The aim is to locate the biaxial strain in the (001) plane for which the in-plane stress of CoNiSiGe (Pm) comes to 1.203 GPa within 0.200 GPa, using MACE-MPA-0 in MACE. Runs are only possible at -1, -0.5, +0.5 and +1 %, so the answer has to come from one of those settings.

At -0.5 %, the first result is -1.237 GPa. The value so far is too low, and since more stretching needs more tensile stress, the next setting to try is +0.5 %, which gives 1.168 GPa. The result is within the tolerance, which ends the search after two runs.